Screening of crystals that contain germanium for mean nearest-neighbour distance

This memo describes a search among 8 crystals that contain germanium for one with a mean nearest-neighbour distance of 2.0152 Å, within 0.0300 Å. Candidates are calculated one by one with PBE in CP2K.

Known values of the mean atomic mass for the candidates are as follows.

```
candidate             mean atomic mass (u)
CaSiGe (R3m)                            47
ZrCo5PtGe6 (Cmm2)                       78
GeSn (Imm2)                             96
Pd6Si2Ge (P-62m)                        85
Si3Ge4Pb (Amm2)                         73
Cs2Ge2Br3Cl3 (P-4m2)                    76
HfGePbO6 (P2)                           62
SiGe2PbTe5 (Cm)                        113
```

For crystals that contain germanium, earlier results indicate that the mean nearest-neighbour distance is mostly larger where the mean atomic mass is higher. This trend is used to select the next candidate.

A first calculation, for GeSn, gives 2.6148 Å. With the result too high, a candidate with a lower mean atomic mass is selected, namely HfGePbO6 at 62 u. It yields 1.8464 Å. A straight line through the last two results puts the target at a mean atomic mass of about 69 u. Of the remaining candidates, Si3Ge4Pb comes nearest (73 u), and it gives 2.4674 Å. Outcome: the target of 2.0152 Å was not reached. Taken together with the guiding rule, the results so far place the wanted mean atomic mass between 62 u and 73 u. No candidate not yet tried has a value in that interval, and the search has accordingly been stopped. The closest value obtained was 1.8464 Å, for HfGePbO6.